**Biaxial strain in the (001) plane needed for a given mean nearest-neighbour distance of YFeCu (Imma)**

This search looks for the biaxial strain in the (001) plane at which YFeCu (Imma) has a mean nearest-neighbour distance of 2.70 Å, within 0.01 Å. Each run uses PBE in VASP. Runs are available only at -2, -1, 0, +1 and +2 %.

Run one is at -1 % and gives 2.68 Å.

So far the result is too low. Because stretching a crystal usually moves its atoms apart, the search moved to 0 %. That run gave 2.70 Å.

No further runs are needed. The tolerance is met.